# Which biaxial strain in the (0001) plane gives MoSiC2 (P6_3mc) the density we want?

I want the density of MoSiC2 (P6_3mc) to come to 5.40 g/cm³, within 0.01 g/cm³, and I search for the biaxial strain in the (0001) plane that achieves this with PBE calculations in the unnamed code. Runs are available at -2, -1, 0, +1 and +2 % and at no other setting.

At +1 %, the first result is 5.16 g/cm³. The value so far is too low. Since stretching a crystal usually lowers its density, I know which side to search on, and I try 0 % next. It gives 5.24 g/cm³. By a straight line through the two most recent points, the target lies at about -2.0 %. At -2 %, the closest setting I can use, I get 5.39 g/cm³. Close enough: the search finishes here, after three runs in total.